**Locating a crystal with a set minimum optical phonon frequency among crystals that contain magnesium**

The minimum optical phonon frequency of 11 crystals that contain magnesium is calculated one candidate at a time, with PBEsol+D3 in SIESTA, until one reaches 69.60 cm⁻¹ within 5.00 cm⁻¹.

Earlier calculations provide the bulk modulus listed below for each candidate.

| candidate | structure | bulk modulus (GPa) |
|---|---|---|
| Mg4TeSe3 | P-43m | 49 |
| MgGaInSe4 | R3m | 50 |
| Mg2HgTe2Se | I-4m2 | 43 |
| MgSn3O4 | Amm2 | 42 |
| MgGeN2 | R-3m | 191 |
| SrMgSe2 | R-3m | 56 |
| Mg2TeSe | Pmn2_1 | 45 |
| Mg4TeS3 | P3m1 | 53 |
| Mg3Te2S | I-4m2 | 48 |
| MgGeN2 | P3m1 | 132 |
| MgGa2GeN4 | Pmm2 | 160 |

Within crystals that contain magnesium, earlier results show bulk modulus and minimum optical phonon frequency mostly rising together, a higher bulk modulus with a higher minimum optical phonon frequency. This guides the search.

The first candidate is Mg2TeSe, with a minimum optical phonon frequency of 42.91 cm⁻¹.

The result lies below the target, so SrMgSe2 is tried next, as its bulk modulus is higher (56 GPa). It gives 121.78 cm⁻¹.

Drawing a straight line through the two most recent results points to a bulk modulus of roughly 49 GPa. Among the candidates left, Mg4TeSe3 lies closest, at 49 GPa, and its calculation returned 68.00 cm⁻¹.

This is within the tolerance, and the search stops at this crystal after three runs.